**Which of the crystals that contain lead comes closest to the wanted band gap**

This search runs through 11 crystals that contain lead to find a band gap of 0.4 eV, allowing 0.1 eV. Calculations with revPBE in SIESTA are done for one crystal at a time.

The volume per atom of each candidate is known from earlier calculations and is listed below.

\begin{tabular}{lr}
\hline
candidate & volume per atom (Å³) \\
\hline
CuPbOF (P4/nmm) & 14.79 \\
Pb2SeS (P3m1) & 30.38 \\
CaTi2PbO6 (P4/mmm) & 12.34 \\
PbTiO3 (R3m) & 13.27 \\
Pb3TeSeS (Imm2) & 31.90 \\
Mg2CdPb (F-43m) & 25.92 \\
ZrHfPb2O6 (Fm-3m) & 14.79 \\
Zr2SiPbO8 (I-4m2) & 13.10 \\
TiPbS3 (cubic perovskite) & 22.38 \\
PbTiO3 (P4mm) & 14.60 \\
HfSnPb2O6 (Fm-3m) & 14.60 \\
\hline
\end{tabular}

Among crystals that contain lead, a larger volume per atom has mostly gone with a smaller band gap in earlier results. The choice of candidates follows this.

The first candidate is Mg2CdPb. Its band gap comes out as 0.0 eV. The result falls short of the target. The next candidate should have a smaller volume per atom, and TiPbS3, at 22.38 Å³, is chosen. It yields 0.0 eV. Since the value is too low, the search moves to a smaller volume per atom. CuPbOF, with 14.79 Å³, gives 0.5 eV. This crystal fulfils the condition. The search ends after three runs.